The aim here is to find the strain along [0001] under uniaxial stress at which the mean nearest-neighbour distance of Zr5Ge3 (P6_3/mcm) reaches 2.7987 Å, within 0.0006 Å. This is done with calculations using PBE in CP2K. No settings other than 0, +1, +2 and +3 % can be used in the calculations.

The search starts at +2 %, where the result is 2.7966 Å.

Because stretching a crystal usually moves its atoms apart, and the value at this point is too low, it makes sense to move to +3 %. This run gave 2.7990 Å.

Since this lies within the tolerance, no further runs are needed.

If the runs are interpolated, the setting for exactly 2.7987 Å comes out as about +2.88 %.